## Crystals that contain nickel screened for a given degree of spin polarisation near the Fermi level

The task was to find which of 10 crystals that contain nickel had a degree of spin polarisation near the Fermi level of 71.6 %, within 2.0 %. The degree of spin polarisation near the Fermi level was calculated with r2SCAN in the unnamed code for one candidate at a time.

The volume per atom of each candidate was already known from earlier calculations and is listed below.

<table>
<tr><th>candidate</th><th>structure</th><th>volume per atom (Å³)</th></tr>
<tr><td>Mn2Ni3Pt3</td><td>P4mm</td><td>13.2</td></tr>
<tr><td>VNiO3</td><td>R-3</td><td>9.6</td></tr>
<tr><td>NiAgO2</td><td>P6_3/mmc</td><td>11.3</td></tr>
<tr><td>Fe5Ni4Pt</td><td>P4/mmm</td><td>11.8</td></tr>
<tr><td>FeCoNi2</td><td>F-43m</td><td>11.0</td></tr>
<tr><td>MnNiSn</td><td>P6_3/mmc</td><td>15.3</td></tr>
<tr><td>Fe5Co4Ni</td><td>P4/mmm</td><td>11.5</td></tr>
<tr><td>Co3Ni3Ru</td><td>R3m</td><td>11.3</td></tr>
<tr><td>Fe5Ni2Pd2Pt</td><td>P4mm</td><td>12.8</td></tr>
<tr><td>Fe4Co3Ni</td><td>I4/mmm</td><td>11.5</td></tr>
</table>

We used a trend seen in earlier results for crystals that contain nickel: a larger volume per atom mostly went with a lower degree of spin polarisation near the Fermi level.

We started with Fe5Ni4Pt, which gave 55.2 %.

That was too low, so a crystal with a smaller volume per atom came next: FeCoNi2, whose volume per atom was 11.0 Å³. It gave 71.6 %.

This was the crystal we had been looking for, and the search ended there.